Calculations with PBE+D2 in Quantum ESPRESSO were used to find the share of Ge replaced by C at which SiGe (zinc blende) has a density of 3.92 g/cm³, within 0.03 g/cm³. Only 0, 25, 50, 75 and 100 % are available as settings for these runs.

The first run, at 75 %, gave 3.64 g/cm³.

Too low a value was obtained, and one run does not show which way to go. A second run at 25 % gave 3.99 g/cm³.

Between 25 % and 75 % the target is passed, so the next run was placed at 50 %, which gave 3.92 g/cm³.

This lies within the tolerance, and the search was stopped after three runs.